Picking from films that contain molybdenum the crystal closest to a target work function

Target: a work function of 3.657 eV, give or take 0.030 eV. Candidates: 14 films that contain molybdenum. Method: PBEsol in VASP, one crystal per run. For every candidate, the mean nearest-neighbour distance is available from earlier calculations. They are listed below.

| candidate | crystal structure | film | mean nearest-neighbour distance (Å) |
|---|---|---|---|
| Ti2VMoN2(100) | Imm2 | 8.0 Å | 1.9700 |
| V2Mo3Si10(100) | – | 8 Å, V at the surface | 2.5394 |
| HfMoSi(010) | Pnma | 6.9 Å | 2.5539 |
| WMoSi3Ge(110) | P4mm | 9.1 Å | 2.5284 |
| NbW2Mo2(010) | Fmmm | 4.5 Å | 2.5593 |
| WMo(001) | Pmmm | 4.4 Å | 2.5662 |
| WMo3(100) | C2/m | 8.9 Å | 2.6437 |
| Ta2MoCN2(010) | Amm2 | 13.6 Å | 2.0300 |
| MoN(11-20) | WC type | 8.5 Å | 2.1070 |
| W5Mo(010) | Cmmm | 4.5 Å | 2.5920 |
| Ni3Mo2Si4(111) | – | 9 Å, Mo at the surface | 2.3119 |
| Pd8Mo(100) | I4/mmm | 8.2 Å | 2.6637 |
| WMoN2(11-20) | P-6m2 | 8.5 Å | 2.1050 |
| FeMo(010) | Cmme | 4.2 Å | 2.4146 |

The choice is guided by earlier results for films that contain molybdenum, in which a larger mean nearest-neighbour distance mostly meant a larger work function.

1. First candidate: V2Mo3Si10(100). Its work function comes out at 4.698 eV.
2. Too high. So next a crystal with a smaller mean nearest-neighbour distance: Ta2MoCN2(010), whose mean nearest-neighbour distance is 2.0300 Å. It gives 4.436 eV.
3. Above target. Next is Ti2VMoN2(100), with a smaller mean nearest-neighbour distance of 1.9700 Å. Result: 3.651 eV.

That settles it. This crystal is the one looked for.